We want to find the strain along [0001] under uniaxial stress at which ReMoTe2S2 (P3m1) has a transverse strain of 0.12 %, within 0.02 %. To find it, we use calculations with PBE+D3(BJ), carried out in the unnamed code. Calculations are available only at the following settings: -1.6, -0.8, +0.8 and +1.6 %.

We start at +1.6 % and obtain −0.18 %. The value so far is too low. Since a crystal that is stretched in one direction usually shrinks across it, the next setting should lie on the side this indicates, so we try −0.8 %. It gives 0.11 %. This lies close enough to the target, and we stop here.